## How the biaxial strain in the (10-10) plane can bring CaSb2O6 (P-31m) to a wanted volume per atom

At which biaxial strain in the (10-10) plane does the volume per atom of CaSb2O6 (P-31m) come to 14.152 Å³, within 0.030 Å³? This question is answered here with CHGNet 0.3.0 calculations in the chgnet package. Only the settings 0, +0.8, +1.6 and +2.4 % were available for the runs.

A first run was made at 0 % and gave 13.835 Å³. Physics gives a clear hint here: stretching a crystal usually gives it more volume. With the value too low, the next setting to try was +1.6 %, and it produced 14.101 Å³. The last step went in the right direction but not far enough, so the next run was made further on at +2.4 %, which gives 14.235 Å³. Neither +1.6 % nor +2.4 % meets the tolerance, although the target of 14.152 Å³ lies between their results and the two settings are neighbours. The closest result is 14.101 Å³, from +1.6 %. Drawing a straight line between both results gives about +1.90 % for the target.

The table below lists all of the runs described above, in the order in which they were carried out.

| strain (%) | volume per atom (Å³) |
|---|---|
| 0 | 13.835 |
| 1.6 | 14.101 |
| 2.4 | 14.235 |